Here we want to know what pressure brings the lattice parameter c of CaCd2P2 (P-3m1) to 6.861 Å, within a tolerance of 0.010 Å. Each step is a calculation with MACE-MPA-0 using MACE. For this question, the allowed settings are 0, 1.5, 3 and 6 GPa. A run at any other setting is not possible.

To begin, a run at 3 GPa yields 6.976 Å.

So far the value is too high. Since pressure usually shortens the lattice parameters, the next setting should lie on the side this points to, so we try 6 GPa. It gives 6.862 Å. Here the result matches the target of 6.861 Å within the tolerance, and the search ends.